At what thickness of a film with (11-20) faces does the mean nearest-neighbour distance of ScAlGaN3 (P3m1) reach 1.892 Å within 0.001 Å? Runs with MACE-MPA-0+D3(BJ) in MACE settle this. Calculations are available only at 4.8, 6.4, 8.1 and 9.7 Å, so the answer must be chosen from these settings.

Starting at 4.8 Å gives 1.886 Å. The value from the first run, made at a limiting setting, falls below the target. The search therefore continues on the only side left, where 8.1 Å gives 1.909 Å. With the target bracketed by the runs at 4.8 Å and 8.1 Å, the next run at 6.4 Å yields 1.893 Å. The result is within the tolerance, which ends the search after three runs.